The aim is to find the biaxial strain in the (001) plane at which the volume per atom of ZrC (rock salt) reaches 12.92 Å³, within 0.03 Å³. Calculations with PET-OMAD-S in UPET are used to answer this. Calculations are available only at 0, +0.75, +1.5 and +2.25 %, so the question can be answered only for these settings.

The search begins at 0 %, where the result is 12.72 Å³. As the result is too low and stretching a crystal usually gives it more volume, the search moves to +1.5 %. That run gives 13.02 Å³. A linear estimate based on the last two results gives about +1.00 %. At +0.75 %, the nearest available setting, the value is 12.87 Å³. The target 12.92 Å³ falls between the results for +0.75 % and +1.5 %, which are adjacent settings. Both miss the tolerance. Closest: +0.75 %, at 12.87 Å³. A straight line between the two results crosses the target near +1.00 %.